**The maximum atomic spin moment of films that contain manganese: a targeted search**

Aim of this experiment: find, among 11 films that contain manganese, one with a maximum atomic spin moment of 3.0 μB (tolerance 0.1 μB). Method: LDA in GPAW, one candidate after the other.

The table below lists the mean nearest-neighbour distance of each candidate, known from earlier calculations.

| candidate | crystal structure | film | mean nearest-neighbour distance (Å) |
|---|---|---|---|
| Li2Mn(0001) | – | 15 Å, Mn at the surface | 2.81 |
| MnSe(001) | rock salt | 7.7 Å | 2.52 |
| MnZnTe2(001) | Pnnm | 8.3 Å | 2.68 |
| Mn3BP2(100) | – | 8 Å, B at the surface | 2.11 |
| MnPdGe(10-10) | P-62m | 4.0 Å | 2.52 |
| MnFe2Si(110) | Heusler | 5.8 Å | 2.32 |
| Mn3P2Te(100) | – | 8 Å, Te at the surface | 2.30 |
| MnIr(110) | P4/mmm | 3.7 Å | 2.56 |
| MnAl2Ni(110) | P4/mmm | 7.8 Å | 2.42 |
| MnPt3(111) | Cu3Au type | 4.4 Å | 2.67 |
| Mn3Ga(0001) | P6_3/mmc | 6.1 Å | 2.35 |

The choice is guided by earlier results for films that contain manganese. In those, crystals with a larger mean nearest-neighbour distance mostly show a larger maximum atomic spin moment.

We begin with MnFe2Si(110). Result: 2.2 μB.

The value falls short of the target. A candidate with a larger mean nearest-neighbour distance is MnAl2Ni(110) (2.42 Å), and its result is 2.5 μB.

A straight line through the two latest points gives a mean nearest-neighbour distance of about 2.59 Å. The nearest candidate left is MnIr(110) (2.56 Å), which gives 3.0 μB.

That meets the target of 3.0 μB, so the search stops with this crystal.